## Al5InSb6 (P31m): search over biaxial strain in the (0001) plane for a target minimum direct gap

Question for this entry: at which biaxial strain in the (0001) plane does the minimum direct gap of Al5InSb6 (P31m) come to 0.56 eV (within 0.03 eV)? I answer it with LDA runs in VASP. Runs are possible at -2, -1, 0, +1 and +2 % and at no other setting.

Starting at -2 %, I get 1.11 eV. My starting point was already at the end of the range, and the result there was too high. That leaves only one direction to go, so the next run was -1 %, which gave 0.97 eV. By a straight line through the last two results, the target lies at about +1.9 %. I ran the nearest setting, +2 %, and got 0.55 eV. That matches 0.56 eV within tolerance. Done.